Here is the question. Which of these 13 crystals of three elements has a volume per atom of 12.0 Å³, within 0.5 Å³? We calculate the volume per atom one candidate at a time, with PBEsol in SIESTA.

One thing is known in advance: the mean atomic mass. This table gives it for each candidate.

```
candidate          mean atomic mass (u)
ScNiO3 (P4mm)                      30.3
LiGaS2 (I-42d)                     35.2
MgTlGe (P6_3mc)                   100.4
Li2CdSb (Heusler)                  62.0
MgCd3O4 (P3m1)                     53.2
TaWO4 (P-42_1m)                    71.5
NaSrP (P-62m)                      47.2
YAlN2 (P4/mmm)                     36.0
HfNi2Si (Pmma)                     81.0
In3Au2Bi (R3m)                    157.9
MgHgSe2 (P6_3mc)                   95.7
Li2InPd (F-43m)                    58.8
YSc2N3 (Cmcm)                      36.8
```

Earlier results for crystals of three elements show a trend. Those with a higher mean atomic mass mostly have a larger volume per atom. We use this to guide the choice. We calculate Li2CdSb first and get 18.8 Å³. The value is above the target. Next comes a crystal with a lower mean atomic mass: ScNiO3, at 30.3 u. Its result is 10.4 Å³. The last two results define a straight line. That line reaches the target near a mean atomic mass of 36.3 u. So we take YAlN2, at 36.0 u, and get 12.0 Å³. That result falls inside the tolerance. The search ends here with this crystal, after three runs.